The aim here is to find the share of Co replaced by Ni at which Al2Co (antifluorite) attains a lattice parameter a of 5.6653 Å, to within 0.0008 Å. The answer comes from calculations with PET-OMat-S, run in UPET. Calculations are available only at the following settings: 0, 25, 50, 75 and 100 %.

The first run, at 75 %, gives 5.6697 Å. The value exceeds the target. Since one point alone gives no direction, a further run follows at 100 %, yielding 5.6760 Å. A straight line through the last two runs reaches the target at about 58 %. The nearest available setting is 50 %, which gives 5.6654 Å. The value is acceptably close to 5.6653 Å, and no further runs are required.